Notes on biaxial strain in the (100) plane and the target density of Sr2MnFeO6 (P4/mmm)

The density of Sr2MnFeO6 (P4/mmm) should come to 5.64 g/cm³ (tolerance 0.01 g/cm³). The biaxial strain in the (100) plane is varied, and each setting is calculated with PW91 in SIESTA. Runs can be done only at -1.6, -0.8, 0, +0.8 and +1.6 %.

First run at 0 %: 5.52 g/cm³.

Stretching a crystal usually lowers its density. With the value too low, that points to −0.8 % as the next setting. Result: 5.58 g/cm³.

On a linear estimate the target lies at about −1.60 %. The closest setting that can be run is −1.6 %: 5.64 g/cm³.

This meets the target of 5.64 g/cm³. Search ends.